**A crystal with the target longitudinal speed of sound among crystals of space group P-6m2**

The question is which of 12 crystals of space group P-6m2 reaches a longitudinal speed of sound of 5.7 km/s within 0.1 km/s. Each candidate gets its own PBEsol calculation in the unnamed code.

Below is the mean nearest-neighbour distance of each candidate, taken from earlier calculations.

```
candidate  mean nearest-neighbour distance (Å)
Zn3Pt                                   2.6429
Al3Cd                                   2.8455
Mo2AsP                                  2.4628
TiTaCN                                  2.1834
W2P3                                    2.3220
HfAlC2                                  2.1391
Mo2AlC                                  2.3067
HfMo3N4                                 2.1420
AlGaIn2S6                               2.4294
TiTaSi2                                 2.6472
TiAlWC                                  2.2667
InCuAu2                                 2.7298
```

For crystals of space group P-6m2, earlier results suggest that the longitudinal speed of sound is mostly lower when the mean nearest-neighbour distance is larger. I pick the next candidate with this in mind. My first calculation is for TiAlWC. The result is 6.5 km/s. Too high, so I move to a larger mean nearest-neighbour distance and pick AlGaIn2S6 (2.4294 Å). The result is 5.4 km/s. The last two results define a straight line that reaches the target at a mean nearest-neighbour distance of about 2.3850 Å. Of the candidates not yet calculated, W2P3 (2.3220 Å) is closest, and its result is 5.7 km/s. The result for W2P3 is 5.7 km/s, which meets the target. In total I made three runs.